GeSe (single layer): band gap against biaxial strain in its plane

Search for the biaxial strain in its plane that brings the band gap of GeSe (single layer) to 1.353 eV, within 0.020 eV, using PBE calculations in Quantum ESPRESSO. We are restricted to 0, +1.5, +3 and +6 %. Any other setting cannot be run.

Starting at 0 % gives 1.156 eV. A value below the target at the end of the range leaves only one direction open. The run with +1.5 % comes next and gives 1.255 eV. The last two runs, joined by a straight line, meet the target at roughly +3.0 %. Using +3 %, the nearest available, gives 1.345 eV. That meets the target of 1.353 eV within tolerance. No further runs needed.